Finding the strain along [11-20] under uniaxial stress at which Zr3Fe4Sb2 (P-62m) reaches a target volume per atom

In this protocol the strain along [11-20] under uniaxial stress is varied until the volume per atom of Zr3Fe4Sb2 (P-62m), calculated with PBEsol in GPAW 26.7.0, matches 16.31 Å³ within 0.01 Å³. Within the present set of calculations, the setting can take only the values 0, +1.5, +3 and +4.5 %, and values in between are not accessible.

At +4.5 %, the starting point of the search, the result is 16.60 Å³.
As the current result is too high and stretching a crystal usually gives it more volume, the search continues on the side this indicates, with +1.5 %. That run gives 16.41 Å³.
The linear estimate from the last two runs places the target at roughly -0.1 %, so the next run is made at 0 %, the nearest setting available. It gives 16.31 Å³.
With this value inside the tolerance, the search is complete after three runs.